Among 12 crystals that contain gallium, we seek one whose maximum zone-centre phonon frequency without LO shift is 324.7 cm⁻¹, to within 5.0 cm⁻¹. Runs in tblite 0.8.0 with GFN1-xTB give the maximum zone-centre phonon frequency without LO shift candidate by candidate.

The bulk modulus of each candidate is known from earlier calculations and appears below.

| candidate | bulk modulus (GPa) |
|---|---|
| Al2Ga4As5N (P3m1) | 64.6 |
| AlGa2In2P5 (I-4m2) | 71.9 |
| AlGa2As3 (P3m1) | 57.4 |
| Al7GaP8 (Pm) | 66.2 |
| Al2GaIn3P6 (P3m1) | 69.1 |
| Ga2AsP (R3m) | 62.9 |
| Ga2In3P5 (R3m) | 70.2 |
| Ga5SbAs4 (Cm) | 55.7 |
| Ga3InAsN3 (P3m1) | 78.4 |
| GaAlP2 (P3m1) | 68.7 |
| AlGa3SbP3 (R3m) | 67.8 |
| Ga7As5P2 (R3m) | 59.6 |

Earlier results for crystals that contain gallium show a trend: the bulk moduli and maximum zone-centre phonon frequencies without LO shift mostly rise together. This trend steers the choice of the next candidate.

The search begins with Al2Ga4As5N, whose maximum zone-centre phonon frequency without LO shift is 437.2 cm⁻¹. That is too high, so the next candidate has a lower bulk modulus: Ga5SbAs4, at 55.7 GPa. It gives 226.2 cm⁻¹. The linear estimate from the last two results is a bulk modulus of about 59.9 GPa. The nearest remaining candidate is Ga7As5P2, at 59.6 GPa, which gives 327.7 cm⁻¹. That is within the tolerance, so this crystal is the one sought. The search stops here.